Aim: to find the biaxial strain in the (0001) plane at which the volume per atom of YB2 (P6/mmm) reaches 12.15 Å³, within 0.04 Å³. Method: r2SCAN calculations in VASP. The protocol allows calculations at -2, -1, 0, +1 and +2 % and at no intermediate or further settings.

An initial run at -1 % returns 11.96 Å³.

At this stage the result is too low, and stretching a crystal usually gives it more volume. Setting 0 % is therefore run next. It gives 12.15 Å³. This is within the tolerance, and the search ends.